Matching a target band gap within a set of films with (110) faces

We calculate the band gap of 9 films with (110) faces one by one with PBEsol in the unnamed code until one reaches 3.35 eV within 0.10 eV.

Previous calculations already determine the mean nearest-neighbour distance for every candidate, which the table summarises.

| candidate | crystal structure | film | mean nearest-neighbour distance (Å) |
|---|---|---|---|
| BeTe(110) | zinc blende | 5.9 Å | 2.3782 |
| HfSiO4(110) | I4_1/amd | 9.3 Å | 1.7168 |
| InAu3Sb2(110) | I4/mmm | 5.6 Å | 2.7350 |
| Y4HfN5(110) | I4/m | 21.3 Å | 2.2865 |
| NiCu(110) | P4/mmm | 15.7 Å | 2.4465 |
| Ba4P2O(110) | Cmce | 6.5 Å | 2.7213 |
| NaPN2(110) | I-42d | 8.8 Å | 1.8012 |
| ScTaO4(110) | P2/c | 11.0 Å | 1.9078 |
| Al5Cu3Ru2(110) | C2/m | 7.9 Å | 2.4706 |

For films with (110) faces, earlier results link a larger mean nearest-neighbour distance to a mostly smaller band gap, and the search relies on this link.

1. The first candidate is Y4HfN5(110), and its band gap comes out as 0.00 eV.
2. Since the result is too low, the next candidate has a smaller mean nearest-neighbour distance. We choose HfSiO4(110) (1.7168 Å) and obtain 4.48 eV.
3. A straight line through the last two results crosses the target at a mean nearest-neighbour distance near 1.8605 Å. We therefore calculate ScTaO4(110), whose mean nearest-neighbour distance of 1.9078 Å is closest, and get 3.38 eV.

The value lies within the tolerance, so this is the crystal in question and no further candidates need checking.